Matching a target density within crystals that contain fluorine

The search covers 11 crystals that contain fluorine for a density of 5.377 g/cm³, within 0.200 g/cm³. Each candidate is run separately with r2SCAN in VASP. Each candidate's mean atomic mass is known beforehand and listed below.

```
candidate	structure	mean atomic mass (u)
SnSF2	P4/mmm	47.2
CsWN2F	P4/mmm	72.8
Sr2Ti2As2OF2	I4/mmm	52.8
BaCdSbF	P4/nmm	97.6
ZrF2	I4/mmm	43.1
Cs2InAgF6	Fm-3m	60.2
BaGeF6	R-3m	40.5
Ba2FeF6	I4/mmm	49.4
Au4NF	P-43m	136.8
Li2ZrF6	P-31m	24.3
MgZnCo2F10	C2	28.4
```

Among crystals that contain fluorine, those whose mean atomic mass is higher have mostly shown a higher density in earlier results. The search uses this as a guide. First up is Li2ZrF6, at 3.720 g/cm³. To go up, the next choice is SnSF2, whose mean atomic mass of 47.2 u is higher. It gives 3.793 g/cm³. Since the result falls short of the target, the next candidate is chosen with a higher mean atomic mass. This is CsWN2F, with a mean atomic mass of 72.8 u, and its calculation yields 8.190 g/cm³. From the last two results, a straight line points to a mean atomic mass near 56.4 u. Sr2Ti2As2OF2 is nearest among those left, with 52.8 u, and gives 4.939 g/cm³. The linear estimate from the last two results is a mean atomic mass of about 55.5 u. The closest remaining candidate is Cs2InAgF6, at 60.2 u: 5.385 g/cm³. This crystal fits the target, so the search stops here.